The mean nearest-neighbour distance of LiMnO2 (Pmmn) is to be brought to 1.9691 Å, within 0.0010 Å, by choosing the pressure. The calculations use the chgnet package with CHGNet 0.3.0. Calculations can be done at 0, 2, 4 and 6 GPa and at no other setting.

The search begins at 0 GPa, with a result of 1.9894 Å. It is known that pressure usually brings the atoms closer together. With the current value too high, the search continues at 4 GPa, which yields 1.9757 Å.

The last two runs, joined by a straight line, point to about 5.9 GPa. At 6 GPa, the nearest setting available, the result is 1.9694 Å. This is within the tolerance, and the search ends.